## BAs (zinc blende): adjusting the isotropic strain to match a given volume per atom

We want the isotropic strain that brings the volume per atom of BAs (zinc blende) to 14.12 Å³, with a tolerance of 0.06 Å³. To find it, we run calculations with r2SCAN in the unnamed code at several settings. Only the settings 0, +0.5, +1 and +3 % are open to us, so we work with these.

As a starting point we take 0 %, which gives 13.69 Å³. With the result too low, we use a piece of physics: a stretched lattice has more volume per atom. That puts the next setting at +1 %, and the calculation gives 14.10 Å³. This meets the target of 14.12 Å³ within the tolerance, which took two runs in all.